Among 14 crystals that contain niobium, one is sought whose mean nearest-neighbour distance equals 1.94 Å within 0.03 Å. Each candidate is calculated in turn with PBEsol in VASP 6.6.1.

The mean atomic mass of each candidate is already known and is listed in the table below.

```
candidate	structure	mean atomic mass (u)
NbC2	P6/mmm	39.0
NbSi2GeO8	Pm	29.1
TaNbW2S8	Cmm2	74.8
BaNbS3	P6_3/mmc	65.3
LiNbSe3	R-3c	67.4
NbMo3	P2_1/m	95.2
NbAg3S4	P-43m	68.1
K3TaNb2O9	Cm	41.9
Ti2Nb2CN3	Cmmm	41.9
NbWSi4	Cmmm	64.8
Nb2MnB2	P4/mbm	52.5
Zr2Nb2MoN5	R3m	53.4
Ta3Nb	P4/mmm	158.9
TaNb3As2P2	C2	83.9
```

Earlier results for crystals that contain niobium show that those with a higher mean atomic mass mostly have a larger mean nearest-neighbour distance. This guides the choice of candidates.

The first candidate is Ta3Nb, whose mean nearest-neighbour distance comes out as 2.84 Å. This is too high, so the next candidate should have a lower mean atomic mass: BaNbS3, with 65.3 u. It gives 2.66 Å. The value exceeds the target. The next choice is NbSi2GeO8, which has a lower mean atomic mass of 29.1 u, and the calculation gives 1.83 Å. Drawing a straight line through the two most recent results points to a mean atomic mass near 33.9 u. Among the crystals left, NbC2, at 39.0 u, is nearest, and its result is 2.00 Å. The search ended without a match. Judging from the results so far and the rule that guided the search, the sought crystal should have a mean atomic mass between 29.1 u and 39.0 u, but none of the untried candidates falls in that range. The closest result, 2.00 Å, belonged to NbC2.